For LiGaS2 (I-42d), the share of S replaced by Se that gives an effective hole mass of 0.464 mₑ, within 0.006 mₑ, is sought with rev-vdW-DF2 calculations in CP2K. Only the settings 25, 50, 75 and 100 % are available for runs.

At 100 %, the result is 0.428 mₑ.

The first run used the extreme setting and gave a value that is too low, so only settings on one side remain. The next is 75 %, which gives 0.464 mₑ.

This is within tolerance of the target, 0.464 mₑ, and the search ends after two runs.